### Finding the biaxial strain in the (0001) plane at which Al2S3 (R-3c) reaches a given volume per atom

The problem is to find the biaxial strain in the (0001) plane at which the volume per atom of Al2S3 (R-3c) reaches 17.18 Å³, within 0.07 Å³. Calculations with PBEsol in GPAW are used to answer it. Runs may be carried out at -3, -1.5, 0, +1.5 and +3 %, and at no other settings.

Starting at +3 %, we obtain 17.84 Å³.

Because stretching a crystal usually gives it more volume, a result that is too high tells us on which side of the current setting to look. The next run uses +1.5 % and yields 17.49 Å³.

Drawing a straight line through the two most recent points, we expect the target at roughly +0.2 %. The closest setting we can use is 0 %. It gives 17.14 Å³.

The result therefore meets the target within the tolerance. In total, three runs were needed.